# KLuS2 (R-3m): finding the pressure that gives a wanted mean nearest-neighbour distance

This entry tracks a search for the pressure that brings the mean nearest-neighbour distance of KLuS2 (R-3m) to 2.8239 Å, within 0.0020 Å, using MACE-MPA-0 calculations in MACE 0.3.16. Calculations are available only at the following settings: 0, 0.5, 1 and 2 GPa.

The search begins at 0 GPa, which gives 2.8330 Å. The value so far is too high. Since pressure usually brings the atoms closer together, the next setting to try is 0.5 GPa, which gives 2.8241 Å. The search is finished: the result lies within the tolerance, reached in two runs.